You wanted to know at which pressure Hf2Ti3Mo3N8 (Pm) has a volume per atom of 10.31 Å³, to within 0.03 Å³. I ran PBE in Quantum ESPRESSO 7.5 at several settings to find out. Runs are possible at 0, 5, 10 and 15 GPa and at no setting in between.

The first run, at 0 GPa, gave 10.49 Å³. With the current value too high, and given that pressure lowers the volume per atom, the sensible next step was 5 GPa. It produced 10.30 Å³. Since that falls inside the tolerance, no further runs were needed. In total it took two runs. Interpolating between the runs, exactly 10.31 Å³ would be reached at about 4.74 GPa.